# Finding the biaxial strain in the (001) plane that gives Al2GaIn5N8 (Cm) a target volume per atom

We want the biaxial strain in the (001) plane at which Al2GaIn5N8 (Cm) has a volume per atom of 13.10 Å³, give or take 0.04 Å³. The runs below use PBEsol in VASP. You can't pick an arbitrary value here. Runs are possible only at -3.6, -2.4, -1.2 and 0 %.

The first run, at 0 %, gives 13.57 Å³. At this point the result is too high. The physics helps here: stretching a crystal usually gives it more volume. So −2.4 % is the sensible next step, and it returns 13.18 Å³. We moved toward the target but didn't reach it, so I continued to −3.6 %, which gives 12.98 Å³. This is a case where the available settings are simply too coarse. The results for the neighbours −3.6 % and −2.4 % bracket 13.10 Å³, but neither is within tolerance. The nearest is −2.4 %, at 13.18 Å³. A straight-line interpolation between the two suggests about −2.9 %.